# A target volume per atom among crystals that contain tantalum

The target is a volume per atom of 17.2 Å³, with a tolerance of 0.7 Å³. There are 11 crystals that contain tantalum to choose from. Each volume per atom comes from a PBE calculation in the unnamed plane-wave code.

Each candidate has a known mean atomic mass. These values are listed here.

\begin{tabular}{lrr}
\hline
candidate & structure & mean atomic mass (u) \\
\hline
TaO & P6/mmm & 98 \\
Ta2Ga & I4/mmm & 144 \\
TaRh3N4 & Pm-3m & 68 \\
Ta3Cr & Cu3Au type & 149 \\
TaMn2N3 & P6/mmm & 55 \\
Ta2Ga3 & P4/mmm & 114 \\
NaTaO & P-3m1 & 73 \\
Ba2TaS4 & P6/mmm & 83 \\
CsTa & R-3m & 157 \\
Ca2Ta & cubic Laves & 87 \\
Ta2F & CdI2 type & 127 \\
\hline
\end{tabular}

The choice of candidate relies on earlier results for crystals that contain tantalum. In those results, the volume per atom is mostly larger where the mean atomic mass is higher. For Ta2F, the first candidate, the volume per atom is 15.3 Å³. The result is below the target. The next candidate should have a higher mean atomic mass. That is Ta2Ga, at 144 u, which gives 17.3 Å³. The result is within the tolerance of the target. This crystal is the answer, found after two runs.